Which of the crystals of space group C2/m comes closest to a target band gap

Which of these 11 crystals of space group C2/m has a band gap of 0.788 eV, give or take 0.100 eV? One candidate at a time, r2SCAN+rVV10 calculations in the unnamed plane-wave code answer that. Earlier calculations give the mean nearest-neighbour distance of every candidate, listed below.

```
candidate,mean nearest-neighbour distance (Å)
Mn2As2O7,1.760
MnPS3,2.147
HfTiO4,1.945
Ta8Nb2Si5,2.536
AlB3N4,1.495
Ta8Nb2B5,2.242
YNbO4,1.967
MnI2,2.894
SrW2O6,1.964
CrMoSi4,2.514
CrWSi4,2.517
```

Going by earlier results for crystals of space group C2/m, those with a larger mean nearest-neighbour distance mostly have a smaller band gap. This guides which one to try.

For SrW2O6, the first candidate, the calculation gives 1.625 eV. To bring the value down, Ta8Nb2B5 is next, as its mean nearest-neighbour distance is larger (2.242 Å). The result is 0.000 eV. A straight line through the last two results puts the target at a mean nearest-neighbour distance of about 2.107 Å. Of those left, MnPS3 comes nearest (2.147 Å), and it gives 0.745 eV. It falls within the tolerance, so the crystal has been found.